The question is which thickness of a hydrogen-capped film with (001) faces gives Si (diamond) a band gap of 1.72 eV, to within 0.04 eV, and it is answered by r2SCAN calculations in VASP. Calculations are available only at 4.1, 5.4, 6.8 and 8.2 Å, so the answer has to be chosen from among these settings.

We begin at 4.1 Å and obtain 2.52 eV. We started at one end of the available settings, and the value there is too high. Only the settings on the opposite side can help, so the next run uses 5.4 Å and yields 2.27 eV. We are closer but not yet there, so the next run goes further, to 6.8 Å, and gives 1.93 eV. The last step went the right way but not far enough, so the next run is at 8.2 Å, further on. It gives 1.72 eV. That is close enough to the target, and the search is complete after four runs.

Taken together, the runs described so far are these, listed in the order in which they were performed:

| thickness (Å) | band gap (eV) |
|---|---|
| 4.1 | 2.52 |
| 5.4 | 2.27 |
| 6.8 | 1.93 |
| 8.2 | 1.72 |